For CdPbS2 (P3m1), the aim is to find the pressure at which the change in volume per atom becomes -4.8 %, within 0.3 %. This was done with PBE, using CP2K 2026.2. Keep in mind that we can run it at 1, 2, 3 and 4 GPa, and at no other setting.

Starting at 3 GPa, the result was -6.7 %.

This is below the target, but a single run doesn't show which way to move. A second run at 1 GPa gave -2.5 %.

A linear estimate from the last two runs gives about 2.1 GPa. The next run was therefore at 2 GPa, the nearest available setting, with a result of -4.7 %.

That meets the target within the tolerance, so there was no need to go further. In all, the search used three runs.